**Finding the biaxial strain in the (110) plane that gives EuZn2Ge2 (P4/nmm) a chosen density**

For EuZn2Ge2 (P4/nmm), the question is at which biaxial strain in the (110) plane the density reaches 7.240 g/cm³, within 0.020 g/cm³. Calculations with PBEsol in VASP answer it one run at a time. Only the following settings can be computed: 0, +1.5, +3 and +4.5 %.

The search opens at 0 %, with a result of 7.528 g/cm³. The value so far is too high. Since stretching a crystal usually lowers its density, the next setting to try is +1.5 %, on the side this points to. It gives 7.379 g/cm³. A straight line through the last two runs reaches the target at about +2.9 %. The nearest available setting is +3 %, which gives 7.238 g/cm³. The target of 7.240 g/cm³ has now been reached closely enough, and the search finishes after three runs.

Here are the same runs again, set out in a table in the sequence in which they were done.

```
strain (%)  density (g/cm³)
0                     7.528
1.5                   7.379
3                     7.238
```